### Tuning the band gap of ZnSe (zinc blende) through the strain along [110] under uniaxial stress

For ZnSe (zinc blende), we look for the strain along [110] under uniaxial stress that brings the band gap to 0.958 eV, allowing a tolerance of 0.006 eV. Each run is an LDA calculation in Elk. The crystal structures were not relaxed with the same method. That step had already been done with r2SCAN. For this question, results are available only for 0, +0.75, +1.5 and +2.25 %.

A first run at 0 % gives a value of 1.038 eV. Too high at the first, end-of-range setting. That leaves settings on one side only. The next, +0.75 %, gives 1.005 eV. By a linear estimate through the last two runs, the target lies near +1.82 %. The run at +1.5 %, the nearest available setting, gives 0.973 eV. We moved in the right direction but did not go far enough. The next run is at +2.25 %, further on, and gives 0.942 eV. At this point the search stops. The results for +1.5 % and +2.25 %, two adjacent settings, enclose the target of 0.958 eV, but neither is within the tolerance, and no setting lies between them. Of the two, +1.5 % comes closest with 0.973 eV. Interpolating linearly, one would expect the target near +1.86 %.